The aim is to find, among 9 crystals that contain tungsten, one with a density of states near the Fermi level of 0.569 states/eV per atom, within 0.030 states/eV per atom. Candidates are calculated one at a time with AM05 in ABINIT 10.8.3. The crystal structures had been relaxed with r2SCAN before these calculations.

Known values of mean atomic mass for all candidates are as follows.

| candidate | mean atomic mass (u) |
|---|---|
| HfTiW2Si4 (Pmm2) | 88 |
| TiTa2W2C5 (I4/mmm) | 84 |
| NbW (Cmmm) | 138 |
| W2MoSi5Ge (Cm) | 75 |
| HfW2MoSi5 (Cm) | 87 |
| HfVW2Si4 (Pmm2) | 89 |
| IrW (Cmmm) | 188 |
| HfNbW2Mo4 (P4/mmm) | 128 |
| NbW (R-3m) | 138 |

In earlier results for crystals that contain tungsten, crystals with a higher mean atomic mass mostly show a higher density of states near the Fermi level, and the candidates are chosen accordingly.

1. Starting with IrW, the density of states near the Fermi level comes out as 0.725 states/eV per atom.
2. NbW (Cmmm) follows, as its mean atomic mass of 138 u is lower and the last result was too high. The result is 0.669 states/eV per atom.
3. Since the result is too high, HfVW2Si4 is chosen for its lower mean atomic mass (89 u). It gives 0.548 states/eV per atom.

With the target of 0.569 states/eV per atom met within the tolerance, this crystal is the one that was looked for.